Here we search for the biaxial strain in the (0001) plane that gives WMoS4 (P-6m2) a band gap of 1.114 eV, within 0.030 eV, using HSEsol in VASP 6.6.1. Before these calculations, the structures had been relaxed with a different method, PBE+D3(BJ). Only the settings 0, +0.75, +1.5 and +2.25 % are available for runs.

Start with 0 %: the result is 1.328 eV. The first result, taken at an end of the range, was too high. That leaves settings on one side only, so we go on with +1.5 %, which yields 1.182 eV. Draw a straight line through the last two results: it hits the target near +2.20 %. The nearest setting we can use is +2.25 %, and it gives 1.032 eV. No setting hits the target. The neighbours +1.5 % and +2.25 % give results on either side of 1.114 eV, but neither is within the tolerance. The closer one is +1.5 %, with 1.182 eV. A straight line between the two reaches 1.114 eV at about +1.84 %.